## Selecting from crystals of space group P-6m2 by elastic constant C11

Using MACE-MPA-0 in MACE, we calculate the elastic constant C11 of one candidate after another from 14 crystals of space group P-6m2 until one comes within 9.00 GPa of 229.46 GPa. Each candidate's mean nearest-neighbour distance, known from earlier work of this kind, is given in the table that follows.

| candidate | mean nearest-neighbour distance (Å) |
|---|---|
| Ag2AuSn | 2.9323 |
| Mn3Al3IrSn | 2.6180 |
| Lu2Se2S | 2.7330 |
| Al2Ga2Fe7 | 2.4045 |
| Mn6PdIr | 2.5463 |
| Ni2SeS | 2.4274 |
| CuAuSn2 | 2.6853 |
| Co2Ni2SiGe | 2.3313 |
| Fe3Cu3Sn2 | 2.5425 |
| Ni3Ag3Sn2 | 2.7681 |
| CoIrRu2 | 2.5950 |
| Lu2GaInO6 | 2.0688 |
| AlGaIn2Se6 | 2.5970 |
| Ti12TlCd2Sn | 2.9032 |

Since earlier results for crystals of space group P-6m2 show the elastic constant C11 mostly to be lower when the mean nearest-neighbour distance is larger, the candidates are chosen with this in mind.

1. First, Co2Ni2SiGe is calculated, giving 309.38 GPa.
2. That is too high, so the next candidate is a crystal with a larger mean nearest-neighbour distance: Ni2SeS, whose mean nearest-neighbour distance is 2.4274 Å. It gives 142.68 GPa.
3. Assuming a straight line through the last two results gives an estimated mean nearest-neighbour distance of 2.3774 Å. Of the candidates still open, Al2Ga2Fe7, with 2.4045 Å, is closest. It gives 235.57 GPa.

This is the crystal that was sought, so the search stops after three runs.